The question here is which pressure gives BaV2PbSe6 (P-6m2) a mean nearest-neighbour distance of 2.667 Å, within 0.003 Å. It is answered by a series of PBE calculations in VASP 6.6.1. Calculations are available only at the settings 0, 2, 4 and 6 GPa.

At 0 GPa, the first calculation yields 2.702 Å.

The value so far is too high. Since pressure usually brings the atoms closer together, the next run used 4 GPa, which gave 2.667 Å. Since this value is within the tolerance of the target value, no further runs are needed.